# Finding a target linear thermal expansion coefficient at 300 K among crystals that contain tin

The aim was to find, among 10 crystals that contain tin, one whose linear thermal expansion coefficient at 300 K is 7.85 ×10⁻⁶/K to within 0.50 ×10⁻⁶/K. I used PBEsol in VASP and calculated one candidate at a time.

I start from the shear moduli obtained in earlier calculations, which the table below gives for each candidate.

| candidate | structure | shear modulus (GPa) |
|---|---|---|
| LuPd2Sn | Heusler | 32 |
| MgSnO3 | R-3 | 78 |
| HfSnSe | P4/nmm | 56 |
| Na2AuSn | F-43m | 17 |
| HfSnSe4 | I-4 | 8 |
| PtSnO4 | P2/m | 90 |
| BeSnAs2 | I-42d | 43 |
| YSn3 | Cu3Au type | 21 |
| Ti2Sn | P6_3/mmc | 65 |
| PtSnS4 | P2/m | 25 |

For crystals that contain tin, earlier results indicate that a higher shear modulus mostly goes with a smaller value of linear thermal expansion coefficient at 300 K, and I chose the candidates with this in mind. For the first candidate, HfSnSe4, the linear thermal expansion coefficient at 300 K is 17.53 ×10⁻⁶/K. Too high, so I looked for a higher shear modulus and took LuPd2Sn (32 GPa). The result is 15.95 ×10⁻⁶/K. Since the result is too high, the next candidate has a higher shear modulus. I chose HfSnSe (56 GPa), which gives 10.95 ×10⁻⁶/K. A straight line through the last two results puts the target at a shear modulus of about 71 GPa. Of the remaining candidates, Ti2Sn comes closest (65 GPa), and it gives 10.72 ×10⁻⁶/K. The result lies above the target, so the next candidate was MgSnO3, with a higher shear modulus of 78 GPa. Its result is 7.63 ×10⁻⁶/K. So this is the crystal that the search was meant to find, reached after five runs.